The task is to find, among 15 crystals of space group C2/m, a crystal with a shear modulus of 25.3 GPa to within 5.0 GPa. Each candidate is calculated in turn with GFN1-xTB in tblite 0.8.0. The volume per atom of each candidate is known from earlier calculations and is listed in the following table.

| candidate | volume per atom (Å³) |
|---|---|
| Ge4C | 19.3 |
| Si3Sn | 23.9 |
| ZrTi2MoS8 | 19.9 |
| LiAg3I4 | 28.1 |
| SiSn | 27.4 |
| Ga4SnO8 | 11.5 |
| ZrTi6N7 | 9.2 |
| Ti5C2N3 | 9.5 |
| Ti3CN2 | 9.4 |
| ZrTi5N6 | 9.3 |
| ZnGa4CdO8 | 11.5 |
| NbW6 | 16.8 |
| Ti2MoSnS8 | 18.8 |
| CrW7 | 16.5 |
| ZrTi7N8 | 9.2 |

Among crystals of space group C2/m, a larger volume per atom has mostly gone with a lower shear modulus in earlier results, which helped direct the search.

1. We begin with ZnGa4CdO8, which gives 37.4 GPa.
2. Since the result lies above the target, we turn to a crystal with a larger volume per atom, namely CrW7 (16.5 Å³), which yields 132.8 GPa.
3. Against the rule of thumb, the step to CrW7 moved the result away from the target. The volume per atom is therefore not all that matters, and we carry on. With the result too high, the search moves to LiAg3I4, whose volume per atom of 28.1 Å³ is larger, and obtains 17.2 GPa.
4. From the last two results, a linear estimate suggests a volume per atom of about 27.3 Å³. Among the remaining crystals, SiSn (27.4 Å³) lies nearest and gives 24.8 GPa.

That places it within the tolerance, and the search concludes after four runs.